BaSr2Cl6 (P-6): locating a target mean nearest-neighbour distance as a function of biaxial strain in the (0001) plane

A target mean nearest-neighbour distance of 2.997 Å for BaSr2Cl6 (P-6), within 0.006 Å, is approached by varying the biaxial strain in the (0001) plane, with each run computed using PET-OMat-S in UPET. The search was confined to the discrete settings -4.5, -3, -1.5 and 0 %.

The first run, at 0 %, gives 3.073 Å. −3 % was tried next, because the value so far was too high and stretching a crystal usually moves its atoms apart. It gave 2.994 Å. The result falls within the tolerance, and the search was terminated at this point. If the runs are interpolated, exactly 2.997 Å is reached at about −2.89 %.